Problem: for AlGa5N6 (Cm), which biaxial strain in the (100) plane brings the density to 5.545 g/cm³ within 0.020 g/cm³? Each trial is a PET-MAD-S 1.6 calculation in UPET. The search is restricted to 0, +1.5, +3 and +4.5 %, since no other settings can be run.

We begin at 0 % and obtain 5.675 g/cm³.
Because stretching a crystal usually lowers its density, a result that is too high calls for +1.5 % next. It gives 5.558 g/cm³.
This matches 5.545 g/cm³ within the tolerance, which ends the search.